Among 9 crystals of space group C2 that contain oxygen, one with a minimum direct gap of 3.824 eV, within 0.100 eV, was sought. Each candidate was calculated in turn with PBEsol in SIESTA 5.4.2. These calculations used structures relaxed previously with r2SCAN. For all candidates the mean atomic mass was known in advance:

```
candidate	mean atomic mass (u)
HfSi2GeO8	36
Si2GeSnO8	31
Si2GePbO8	39
LaScSi2O7	32
ZrSi2GeO8	29
Lu4S5O	88
KLiNb2O6	33
B3AsO6	20
Ge4PbO9	46
```

The choice was guided by earlier results for crystals of space group C2 that contain oxygen, in which a higher mean atomic mass mostly went with a smaller minimum direct gap. The calculation for Lu4S5O, taken first, gave 2.336 eV. Since the value fell short of the target, Ge4PbO9, with its lower mean atomic mass of 46 u, was taken next, giving 3.778 eV. This one fell within the tolerance and was taken as the result of the search for 3.824 eV.